# Determination of the biaxial strain in the (0001) plane that gives TaS2 (R3m) a specified maximum zone-centre phonon frequency without LO shift

To establish the biaxial strain in the (0001) plane that gives TaS2 (R3m) a maximum zone-centre phonon frequency without LO shift of 404.43 cm⁻¹, within 0.50 cm⁻¹, a series of r2SCAN+D3(BJ) calculations is run in the unnamed code. Calculations are available only at -2, -1, 0, +1 and +2 %.

A first calculation at 0 % yields 407.16 cm⁻¹.

The value is higher than the target. To establish which way to proceed, a second calculation is performed at -1 %, which yields 409.86 cm⁻¹.

The last two results, joined by a straight line, point to about +1.0 %. The nearest available setting is used, at +1 %, and gives 404.58 cm⁻¹.

This is within the tolerance of the target, and the search ends here.